Screening crystals of space group I-42d for a given transverse speed of sound

Which of 9 crystals of space group I-42d has a transverse speed of sound of 3.878 km/s, within 0.060 km/s? The transverse speed of sound is calculated with HSE06 in VASP 6.6.1, one candidate at a time.

Earlier calculations give the volume per atom of each candidate. The table lists these values.

| candidate | volume per atom (Å³) |
|---|---|
| CdSiAs2 | 23.91 |
| Cd2SeS | 27.21 |
| CdSiP2 | 21.21 |
| CdSiSb2 | 30.21 |
| GaAgSe2 | 25.08 |
| GaCuSe2 | 22.17 |
| AlCuSe2 | 21.89 |
| SiO2 | 15.50 |
| Ga2SiSe | 23.15 |

For crystals of space group I-42d, a larger volume per atom mostly goes with a lower transverse speed of sound. The search uses this trend to pick candidates.

First comes GaCuSe2. Its result is 2.386 km/s. The result is too low. We turn to a smaller volume per atom and choose CdSiP2 (21.21 Å³). It yields 3.318 km/s. Too low. The next candidate should have a smaller volume per atom. SiO2, at 15.50 Å³, gives 3.886 km/s. The crystal matches the target within the tolerance. The search ends.